Which of 11 crystals of space group Amm2 that contain fluorine has a formation energy of -0.864 eV/atom, within 0.090 eV/atom, is examined here with SevenNet-0 in SevenNet 0.13.0, the formation energy being calculated for one candidate at a time.

Earlier calculations provide the mean nearest-neighbour distance for each candidate, as summarized below.

| candidate | mean nearest-neighbour distance (Å) |
|---|---|
| NbS2F | 2.18 |
| NbO2F | 1.94 |
| NbSe2F | 2.27 |
| Mg3CdH6F2 | 1.93 |
| Sr3ZnHF7 | 2.31 |
| Nb2SbO7F | 1.99 |
| BaPb3HF7 | 2.51 |
| CsPbF3 | 2.60 |
| BaSrPb2HF7 | 2.49 |
| Sr3CaHF7 | 2.47 |
| BaSr3HF7 | 2.54 |

Earlier results for crystals of space group Amm2 that contain fluorine show that those with a larger mean nearest-neighbour distance mostly have a lower formation energy. This trend was used to guide the choice of candidates.

1. The first candidate is NbO2F, for which a formation energy of -2.664 eV/atom is obtained.
2. To raise the result, a crystal with a smaller mean nearest-neighbour distance is selected: Mg3CdH6F2 (1.93 Å). Its calculation yields -0.802 eV/atom.

This crystal is therefore the one that was sought, and the search was concluded after two runs.